Choice of share of N replaced by P for a target formation energy of MgZnSi2N4 (P2_1)

Runs with PBE in the unnamed code determine at which share of N replaced by P the formation energy of MgZnSi2N4 (P2_1) comes to -0.6351 eV/atom, within 0.0300 eV/atom. Only the settings 0, 37.5, 62.5, 75 and 100 % are accessible to the calculations.

The first run, at 62.5 %, gives -0.4868 eV/atom. The result exceeds the target, but one run cannot show the direction. A second run, at 100 %, yields -0.3778 eV/atom. By linear estimate from the last two runs, the target lies at about 11 %. The run at 0 %, the nearest setting available, gives -0.9526 eV/atom.

Since the target falls between the runs at 0 % and 62.5 %, the next run is at 37.5 %, giving -0.6491 eV/atom. This satisfies the target within tolerance, and the search ends. Exactly -0.6351 eV/atom corresponds, by interpolation, to about 39.7 %.